## Searching among films that contain sodium for a set value of ionisation energy

Among 11 films that contain sodium, which one has an ionisation energy of 6.017 eV? The tolerance is 0.080 eV. Candidates are calculated one after another with r2SCAN in VASP.

The table below gives the band gap of each candidate, taken from earlier calculations.

| candidate | crystal structure | film | band gap (eV) |
|---|---|---|---|
| NaYbS2(11-20) | R-3m | 3.9 Å | 3.61 |
| NaH(110) | rock salt | 10.2 Å | 3.47 |
| NaCl(001) | rock salt | 14.0 Å | 5.97 |
| NaLaO2(11-20) | R-3m | 7.2 Å | 2.91 |
| NaHO(010) | P2_1/m | 5.1 Å | 3.08 |
| NaLaTe2(10-10) | R-3m | 7.9 Å | 1.90 |
| NaCNO(11-20) | R3m | 5.2 Å | 5.05 |
| Na2PtH6(111) | Fm-3m | 12.5 Å | 4.18 |
| NaLuSeS(100) | I4_1md | 11.2 Å | 2.64 |
| Na3PN2O6(010) | Imm2 | 5.2 Å | 2.93 |
| NaSbO2(110) | C2/c | 9.2 Å | 2.21 |

Earlier results for films that contain sodium show that those with a larger band gap mostly have a higher ionisation energy. This trend guides the choice of candidates.

1. We start with NaSbO2(110). The calculation gives 4.201 eV.
2. The value is below the target. The next candidate needs a larger band gap. Na2PtH6(111) has 4.18 eV and gives 6.113 eV.
3. The target is estimated at a band gap of about 4.08 eV by a straight line through the last two points, and NaYbS2(11-20), with 3.61 eV, is the closest remaining choice. It gives 5.980 eV.

This matches the target of 6.017 eV within the tolerance. It is the crystal that was sought.